The question is which pressure brings the density of Mo (bcc) to 10.71 g/cm³, within 0.03 g/cm³. Calculations with r2SCAN in the unnamed code answer it. The set of possible settings is limited to 0, 5, 10 and 15 GPa.

First setting: 10 GPa. Result: 10.55 g/cm³. The value so far is too low. It is known that pressure raises the density. This points to 15 GPa. The run there gave 10.71 g/cm³. This is within the tolerance. The search ends.